At which biaxial strain in the (001) plane does the strain normal to the plane of KAlRu2O6 (Imm2) reach 0.92 %, within 0.09 %? Calculations with LDA in SIESTA can answer this. Runs were possible at a fixed set of settings only. These were -1, -0.5, +0.5 and +1 %.

The search begins at +1 %, with a result of -0.93 %. The current value is too low. Here the physics helps, since a crystal that is stretched in a plane usually gets thinner across it. The next setting is therefore -0.5 %. It gives 0.47 %. A linear estimate puts the target at roughly -0.98 %. We try -1 %, the nearest setting, and get 0.95 %. That meets the target of 0.92 %, so the search is over.

Here are all the runs from this search, in the order they were carried out.

| strain (%) | normal strain (%) |
|---|---|
| 1 | -0.93 |
| -0.5 | 0.47 |
| -1 | 0.95 |